# Searching among crystals of space group I-42m for a wanted elastic constant C44

Here we search 11 crystals of space group I-42m for one with an elastic constant C44 of 4.10 GPa, with a tolerance of 0.90 GPa. Each step is a SevenNet-0 calculation in SevenNet for a single candidate.

Before we start, it helps to look at the mean nearest-neighbour distance of each candidate, which is known from earlier calculations.

\begin{tabular}{lr}
\hline
candidate & mean nearest-neighbour distance (Å) \\
\hline
Ag2HgGeSe4 & 2.53 \\
Au2HgSiTe4 & 2.68 \\
ZnCu2PbS4 & 2.36 \\
ZnAg2PbS4 & 2.44 \\
Zn2InAgS4 & 2.42 \\
Zn2InAgSe4 & 2.54 \\
Li2HgSiTe4 & 2.63 \\
ZnAg2GeS4 & 2.36 \\
ZrHf2TiS8 & 2.48 \\
Mg2GaCuS4 & 2.36 \\
ZrHf2TiSe8 & 2.62 \\
\hline
\end{tabular}

Earlier results for crystals of space group I-42m show that those with a larger mean nearest-neighbour distance mostly have a lower elastic constant C44. We can use this to guide our choice.

The first candidate is ZrHf2TiS8, and its elastic constant C44 comes out as 9.03 GPa. The result is above the target. Following the rule of thumb, we move to a larger mean nearest-neighbour distance and choose Zn2InAgSe4 (2.54 Å), which gives 18.26 GPa. The result for Zn2InAgSe4 moved away from the target, against the rule of thumb. So the mean nearest-neighbour distance is not all that counts, and we go on with the search. We are above the target, so we go to Au2HgSiTe4, whose mean nearest-neighbour distance of 2.68 Å is larger. This gives 4.86 GPa. This crystal matches the target closely enough, and the search is complete.